We want a crystal with a formation energy of −1.63 eV/atom, to within 0.09 eV/atom, from a list of 13 crystals that contain titanium. The calculations, with PBEsol in Quantum ESPRESSO, go one candidate at a time. Previous calculations have established the mean nearest-neighbour distance of every candidate. These values are collected in the following table.

```
candidate	mean nearest-neighbour distance (Å)
HfTiVN3 (I4mm)	2.052
Ti3NbSi3Ge (Pm)	2.577
K2TiWO6 (P4/mmm)	2.078
TiNb2VSi4 (Pmm2)	2.557
Zr2TiN3 (I4/mmm)	2.170
TiPtSi (Pnma)	2.461
Li2TiMoO6 (R3)	1.860
Y2TiSnO6 (R32)	2.028
Ti3Al (P6_3/mmc)	2.796
ZrTi2WO8 (Pmmm)	1.982
TiS (WC type)	2.448
Y2Ti4AgAuO12 (Pm)	1.941
HfTiV2Si4 (Pmmm)	2.518
```

Among crystals that contain titanium, a larger mean nearest-neighbour distance has mostly gone together with a higher formation energy in earlier results, and the search makes use of this.

The calculation for Y2Ti4AgAuO12, the first candidate, gives −2.72 eV/atom. Too low, so we move to a larger mean nearest-neighbour distance. The choice is Zr2TiN3, whose mean nearest-neighbour distance is 2.170 Å, and its result is −1.91 eV/atom. The result is below the target. Turning to a crystal with a larger mean nearest-neighbour distance, we pick TiPtSi (2.461 Å) and get −1.08 eV/atom. Too high, so we move to a smaller mean nearest-neighbour distance. The choice is TiS, whose mean nearest-neighbour distance is 2.448 Å, and its result is −1.66 eV/atom. That result lies within the tolerance, which makes this crystal the one being sought. The search ends after four runs.